# Identification of a crystal with a prescribed transverse speed of sound among crystals of space group R3m

Calculations with PBEsol in the unnamed plane-wave code are performed on one candidate at a time to find which of 13 crystals of space group R3m has a transverse speed of sound of 2.831 km/s, within 0.090 km/s.

As a starting point, the volume per atom of each candidate, as determined in earlier calculations, is shown below.

| candidate | volume per atom (Å³) |
|---|---|
| AgInTe2 | 33.115 |
| AlIn4N5 | 14.462 |
| VWN | 11.100 |
| Al3GaInAs5 | 23.822 |
| NbWC | 13.002 |
| VGa3O7 | 11.930 |
| MgPb3Te2Se2 | 28.875 |
| V2AlC | 11.690 |
| TaWC | 12.942 |
| Zn2CdHgS4 | 22.007 |
| BiSb7 | 30.701 |
| ScInCdO4 | 13.621 |
| YSc2In2N5 | 12.324 |

Earlier results for crystals of space group R3m show that those with a larger volume per atom mostly have a lower transverse speed of sound. This trend was used to guide the choice of candidates.

The first crystal examined is V2AlC, and its transverse speed of sound is 5.274 km/s. To lower the result, a crystal with a larger volume per atom is selected: BiSb7 (30.701 Å³). Its calculation yields 1.874 km/s. A linear estimate from the two most recent results suggests a volume per atom of roughly 25.350 Å³. The closest candidate left is Al3GaInAs5, at 23.822 Å³, which yields 2.876 km/s. The target of 2.831 km/s is reached within the tolerance, and the search was completed after three runs with this crystal.